This memo describes a search for the pressure at which Ti8CN3 (P2/m) has a mean nearest-neighbour distance of 2.0532 Å, within 0.0020 Å. Each run is a calculation with PET-OMat-S in UPET. Calculations can be run only at the following settings: 0, 3, 6, 9 and 12 GPa.

At 0 GPa, the first calculation gives 2.0866 Å. So far the result is too high. It is known that pressure usually brings the atoms closer together, and this points to 6 GPa as the next setting. That run gives 2.0637 Å.

Drawing a straight line through the last two results gives about 8.8 GPa for the target. The closest setting that can be run is 9 GPa. It gives 2.0533 Å. That is within the accepted range of the target, so the search finishes here.